This search covers 15 crystals that contain arsenic. The target volume per atom is 22.4 Å³, with a tolerance of 0.6 Å³. One candidate at a time is calculated with HSE06, using the unnamed plane-wave code.

Before the search, the mean atomic mass is known for all candidates. Here are the values.

| candidate | mean atomic mass (u) |
|---|---|
| B4As3P (Cm) | 37 |
| Al2CuAsSe2 (I-4m2) | 58 |
| Al5InAs6 (C222) | 58 |
| AlIn3As3N (P3m1) | 76 |
| Zn3Al3Sb2AsSe3 (Cm) | 69 |
| InAsF6 (R-3) | 38 |
| Al2CuAsTe2 (I-4m2) | 75 |
| AlIn5Sb3As3 (P3m1) | 99 |
| Al4CoAs4Se (R3m) | 55 |
| AlB2SbAsP (Cm) | 46 |
| CoAs2O6 (P-31m) | 34 |
| Al4HgAs4Se (R3m) | 69 |
| Al2AsP (P-4m2) | 40 |
| B4AsP3 (Cm) | 26 |
| AlIn5As3P3 (P3m1) | 77 |

Among crystals that contain arsenic, a higher mean atomic mass mostly goes with a larger volume per atom. Earlier results show this. We use it to choose the next candidate.

We start with B4AsP3. The calculation gives 12.1 Å³.

The value lies below the target. So the next candidate should have a higher mean atomic mass. We take Al5InAs6, whose mean atomic mass is 58 u. The result is 23.8 Å³.

A linear estimate suggests a mean atomic mass of about 54 u. No remaining candidate is closer to this than Al4CoAs4Se, at 55 u. The calculation gives 22.9 Å³.

The value meets the target of 22.4 Å³. The search ends with this crystal.